Searching crystals that contain cobalt for a target formation energy

To find a formation energy of −0.607 eV/atom within 0.030 eV/atom among 12 crystals that contain cobalt, the candidates are calculated one by one with PBE in GPAW. The table below lists each candidate together with its mean atomic mass, which is known beforehand.

```
candidate    structure  mean atomic mass (u)
CoRh              P3m1                    81
Ta8Co3Ni          P422                   140
Co2Ir             P3m1                   103
Co2SiGe         Pmn2_1                    55
Ti2TaNbCo12     I4/mmm                    67
ZnFeCoSi         F-43m                    52
Al2CoNi           P2/m                    43
Fe4Co3Pd          Cmmm                    63
AlCo         CsCl type                    43
CoNiPd            I4mm                    75
AlCo              P2/m                    43
Co2SiGe           P2_1                    55
```

Within crystals that contain cobalt, earlier results link a higher mean atomic mass to a higher formation energy in most cases. The candidates are chosen accordingly. For Co2Ir, the first candidate, the calculation gives 0.044 eV/atom. This result is too high, so the next candidate has a lower mean atomic mass: Al2CoNi, with 43 u. It gives −0.608 eV/atom. This is the crystal that was looked for, and the search ends.